### Which of the crystals that contain gallium has the required elastic constant C11

This search covers 15 crystals that contain gallium. The goal is an elastic constant C11 of 79.8 GPa within 4.0 GPa, and candidates are calculated one after another using MACE-MPA-0 in MACE.

Earlier calculations give the following values of formation energy for the candidates:

```
candidate,formation energy (eV/atom)
Al2GaIn3Sb6 (P-4m2),-0.136
GaIn3Cu4O8 (P-3m1),-1.293
AlGa5As5P (P3m1),-0.383
Al4Ga4As3PN4 (R3m),-0.363
Ga2GeS (I-42d),-0.281
AlGa2InSb4 (R3m),-0.141
Sc2Ga3In3O12 (R3),-2.270
Al4Ga3Tl (R-3m),0.146
Ga4GeSb2Te (I-42m),-0.165
LuGaGe (P-6m2),-0.480
Al7GaAu4 (R3m),-0.405
Al2GaSbP2 (P3m1),-0.350
Sc2AlGaN4 (I-4),-1.241
GaAlP2 (P-4m2),-0.530
Al2Ga4SbAs5 (P3m1),-0.347
```

In earlier results for crystals that contain gallium, candidates with a higher formation energy mostly showed a lower elastic constant C11. That trend guides the selection here. Starting with Al7GaAu4, we obtain 164.0 GPa. To bring the value down toward the target, we try a higher formation energy. Al4Ga3Tl, at 0.146 eV/atom, gives 61.3 GPa. According to a straight line through the two most recent results, the target corresponds to a formation energy of about 0.047 eV/atom. The candidate closest to this value is Al2GaIn3Sb6, with -0.136 eV/atom, and it produces 79.0 GPa. That meets the requirement, and this crystal is the one the search was after. The search took three runs.